The band gap of BiSCl (Pnma) was calculated with GPAW at the HSE06@PBE level for several values of the strain along [001] under uniaxial stress, until a value of 2.453 eV was reached within 0.005 eV. The atomic positions and cell parameters had been optimized with PBE+D3(BJ) before these calculations were performed. Runs can be performed only at the settings 0, +1.5, +3 and +4.5 %, and no intermediate values are accessible.

A first run at 0 % gave 2.424 eV. The first run was performed at an end of the range of settings and fell short of the target. The remaining candidates therefore lay on one side only, and the calculation was repeated with +1.5 %, giving 2.455 eV. With this value, the target is reproduced within the tolerance, and the search was terminated.